On the biaxial strain in the (010) plane at which VReMo2S8 (Pmm2) attains a set strain normal to the plane

For VReMo2S8 (Pmm2), the biaxial strain in the (010) plane is varied until the strain normal to the plane equals -0.334 % within 0.050 %. All runs use PBE+D3(BJ) in VASP 6.6.1. Calculations are possible at -2.4, -1.2, +1.2 and +2.4 % and at no other setting.

First, -1.2 % is tried, giving 0.268 %. The value so far is too high. Since a crystal that is stretched in a plane usually gets thinner across it, +1.2 % was run next. It gave -0.232 %. The step went the right way and fell short, so +2.4 % is tried next. It gives -0.365 %. The target is reached within the tolerance, and the search is stopped.